## Finding the biaxial strain in the (0001) plane that gives PtRh (R-3m) the Fermi velocity I want

To find the biaxial strain in the (0001) plane at which PtRh (R-3m) has a Fermi velocity of 4.353 ×10⁵ m/s (within 0.005 ×10⁵ m/s), I ran a series of PBEsol calculations with VASP. The choice is restricted to -1.6, -0.8, 0, +0.8 and +1.6 %, since those are the only settings at which runs can be made.

Starting at 0 %, the calculation yields 4.324 ×10⁵ m/s. That is too low, and since a single run does not show which way to go, a second run was made at +1.6 %, giving 4.293 ×10⁵ m/s. From a straight line through the last two runs, the target should be met at around -1.50 %. The closest setting is -1.6 %, and it gives 4.400 ×10⁵ m/s.

Since the target falls between the values at -1.6 % and 0 %, -0.8 % was chosen as the next point, which yields 4.355 ×10⁵ m/s. The result is within the tolerance, which ends the search after four runs. An interpolation between the calculated points places exactly 4.353 ×10⁵ m/s at about -0.748 %.